**Zn2SnO4 (spinel): adjusting share of Zn replaced by Mg to reach a given mean nearest-neighbour distance**

For Zn2SnO4 (spinel) I look for the share of Zn replaced by Mg that brings the mean nearest-neighbour distance to 2.0293 Å within 0.0007 Å. The runs are PBE calculations done in the unnamed plane-wave code. Only the settings 0, 25, 50, 75 and 100 % are open to calculation.

A first calculation at 0 % yields 2.0378 Å. I began at an extreme setting, and the value came out too high. That leaves the settings on a single side, and of these I take 25 % next. The result is 2.0323 Å. The linear estimate through the last two points is 39 %. Taking the nearest available setting, 50 %, I obtain 2.0293 Å. This is within the tolerance, so I stop here.

Below, in order of execution, are all the runs covered in this entry.

```
share replaced (%),mean nearest-neighbour distance (Å)
0,2.0378
25,2.0323
50,2.0293
```